The goal is a crystal with an elastic constant C12 of 14.2 GPa, within 1.0 GPa. The candidates are 10 crystals of space group I4/mmm that contain tellurium. We compute them one after another with PET-OMat-S in UPET. Previous calculations provide the volume per atom for all candidates. The table below collects them.

| candidate | volume per atom (Å³) |
|---|---|
| Pb5Te4S | 33.851 |
| HgPb2Te2Se | 32.730 |
| ZnPb2Te2Se | 31.906 |
| CdPb2Te2Se | 32.382 |
| MgPb2Te2Se | 31.784 |
| Ba2ZrTe4 | 39.500 |
| Ba2HfTe4 | 38.945 |
| Sn5Te4S | 31.399 |
| Zn5Te4S | 24.131 |
| Bi2TeO2 | 20.768 |

Among crystals of space group I4/mmm that contain tellurium, those with a larger volume per atom mostly have a lower elastic constant C12, according to earlier results. The search uses this trend. The search begins with MgPb2Te2Se. Its elastic constant C12 is 33.7 GPa. This exceeds the target. The next candidate has a larger volume per atom. We choose Ba2HfTe4, with 38.945 Å³, which yields 14.7 GPa. The target, 14.2 GPa, is thus met by this crystal. In total the search took two runs.